A search among crystals that contain magnesium for a given Debye temperature

Which of 11 crystals that contain magnesium has a Debye temperature of 438 K, within 9 K? The Debye temperature is calculated with PET-OMAD-S+D3(BJ) in UPET 0.3.1, one candidate at a time.

Previously calculated values of mean nearest-neighbour distance are as follows.

| candidate | structure | mean nearest-neighbour distance (Å) |
|---|---|---|
| MgBeHgS3 | P3m1 | 2.25 |
| Mg3Bi2S2Cl8 | C2/m | 2.58 |
| Mg2AlAgS4 | I-42m | 2.32 |
| Mg2SiSe4 | spinel | 2.39 |
| Mg2Cd2Te3Se | Fmm2 | 2.64 |
| MgZn5Te3S3 | P3m1 | 2.43 |
| Mg2ZnCdTe4 | P3m1 | 2.70 |
| MgZn5Al4N8 | C2 | 1.90 |
| Mg4AsBr3Cl2 | P-62m | 2.54 |
| MgZn5Se6 | Pmm2 | 2.42 |
| MgZnW2O8 | P2 | 1.87 |

As a guide, earlier data on crystals that contain magnesium show that the Debye temperature is mostly lower for those whose mean nearest-neighbour distance is larger.

Candidate 1 is MgBeHgS3, and the result is 260 K. The result is too low. The next candidate, MgZnW2O8, has a smaller mean nearest-neighbour distance (1.87 Å) and gives 434 K. The search ends here, since this crystal meets the target within the tolerance.